At what biaxial strain in its plane does the mean nearest-neighbour distance of Bi2BrClO2 (single layer) reach 2.558 Å, to within 0.002 Å? We answer this with PBEsol calculations in VASP. Since calculations could be done at -2, -1, 0, +1 and +2 % only, the question must be answered among these values.

The search opens with a run at 0 %, which gives 2.577 Å. -1 % is the next choice: the value is too high, and stretching a crystal usually moves its atoms apart. It yields 2.567 Å.

Drawing a straight line through the last two results, we expect the target near -1.9 %. We therefore run at -2 %, the closest available setting, and obtain 2.557 Å. Since this is within the tolerance of the target value, the search is complete after three runs.